At which strain along [11-20] under uniaxial stress does the minimum direct gap of WMoS4 (R3m) reach 1.41 eV, within 0.01 eV? Calculations with PBE+D3(BJ) in VASP answer this. The available settings are limited to 0, +1, +2 and +3 %.

At 0 %, the first calculation gives 1.56 eV. At the extreme setting of the first run, the value is too high. This leaves settings on one side only. The search moves to +1 %. It gives 1.51 eV. A linear estimate from the last two runs puts the target at about +3.0 %. The closest setting on offer is +3 %. It gives 1.42 eV. This matches the target of 1.41 eV within the tolerance. The search stops here.